**Picking a crystal by lattice parameter a among crystals with the zinc-blende structure**

The goal is a lattice parameter a of 6.522 Å, within 0.050 Å. There are 12 crystals with the zinc-blende structure to choose from, and each is calculated with r2SCAN+D4 in VASP 6.6.1 only when needed.

Each candidate's mean atomic mass is given below. It does not need to be calculated:

| candidate | mean atomic mass (u) |
|---|---|
| BAs | 42.87 |
| InP | 72.90 |
| BeS | 20.54 |
| CdSe | 95.69 |
| InAs | 94.87 |
| HgSe | 139.78 |
| LiCl | 21.20 |
| BSb | 66.28 |
| InN | 64.41 |
| MgSe | 51.64 |
| InSb | 118.29 |
| GaSb | 95.74 |

The choice is guided by earlier results for crystals with the zinc-blende structure, where a larger lattice parameter a is mostly found together with a higher mean atomic mass.

We start with InP. Its lattice parameter a comes out as 5.886 Å. Since the result is too low, we pick a crystal with a higher mean atomic mass, namely InSb (118.29 u), and get 6.531 Å. This crystal matches the target of 6.522 Å within the tolerance, so it is the one we were looking for.